Which of 11 crystals that contain scandium has a band gap of 2.1 eV, within 0.1 eV? Candidates are calculated one by one, using RPBE in VASP. For each candidate, the mean nearest-neighbour distance from previous calculations is tabulated below.

```
candidate,structure,mean nearest-neighbour distance (Å)
ScFe2BiO6,R3,2.0305
ScTaO4,P-4m2,2.0295
YScN2,P4/mmm,2.3777
LuScAl2O6,I-42m,1.9543
LaScAl2O6,R32,1.9922
ScAl2GaO6,I-42m,1.9264
Sc2SeO2,I4/mmm,2.3195
Sc5GaN6,P2/m,2.2378
ScSb,rock salt,2.9747
YScAl2N4,R3m,2.1959
ScTiN2,Pmmn,2.1644
```

The selection draws on earlier results for crystals that contain scandium, in which a larger mean nearest-neighbour distance has mostly been accompanied by a smaller band gap.

1. We began with Sc2SeO2, which gives 1.2 eV.
2. Next comes ScTiN2, chosen for its smaller mean nearest-neighbour distance of 2.1644 Å because the last result was too low, and it yields 0.0 eV.
3. The result for ScTiN2 moved away from the target, contrary to the rule of thumb, so the mean nearest-neighbour distance is not the only factor at work. Next comes ScAl2GaO6, chosen for its smaller mean nearest-neighbour distance of 1.9264 Å because the last result was too low, and it yields 2.1 eV.

This is the crystal sought, and the search ends after three runs.